### Screening point defects in crystals that contain oxygen for a target change in volume per atom

Which of 15 point defects in crystals that contain oxygen has a change in volume per atom of 0.933 %, within 0.100 %? The candidates were calculated one at a time with MACE-MPA-0 in MACE to answer this. The following table gathers the distance to the site's neighbours of the candidates, taken from earlier calculations.

| candidate | crystal structure | defect | mean distance to neighbours (Å) |
|---|---|---|---|
| RbYSO | Pmm2 | Te-doped, cell of 32 atoms | 2.9605 |
| La2ScInO6 | P2_1/c | Sn-doped, cell of 40 atoms | 2.1066 |
| La2SiO5 | P2_1/c | Ge-doped, cell of 32 atoms | 1.7667 |
| LaTiO3 | Pnma | Zr-doped, cell of 40 atoms | 2.1153 |
| Ca4As2O | I4/mmm | 25% Sn | 3.2887 |
| KNbSO2 | P4mm | Ba-doped, cell of 30 atoms | 2.9936 |
| BaSrTi2O6 | I4mm | Nb-doped, cell of 30 atoms | 2.0222 |
| Hf2SiSnO8 | I-4m2 | Bi-doped, cell of 24 atoms | 2.2022 |
| BaIn2O4 | P2_1/m | Pb-doped, cell of 28 atoms | 2.3575 |
| NiO | I4/mmm | 12.5% Fe, +2.4% biaxial strain in the (001) plane | 2.1781 |
| La2MgHfO6 | P2_1/c | S-doped, cell of 40 atoms | 2.3596 |
| AlCuO2 | P6_3/mmc | Cd-doped, cell of 32 atoms | 2.0470 |
| Sr2ZrTiO6 | I4/m | P-doped, cell of 40 atoms | 2.3461 |
| In2O3 | R-3c | Se-doped, cell of 40 atoms | 2.5146 |
| MgZn2O3 | P3m1 | 8.33% N | 1.9921 |

The choice of candidates was guided by a trend seen earlier for point defects in crystals that contain oxygen: where the distance to the site's neighbours is larger, the change in volume per atom is mostly larger as well. Starting with Se-doped In2O3, the calculation yields 3.299 %. To bring the value down, the search moves to a smaller distance to the site's neighbours and takes Ge-doped La2SiO5 (1.7667 Å), which gives 0.997 %. That matches 0.933 % within the tolerance, so this crystal is the one being looked for.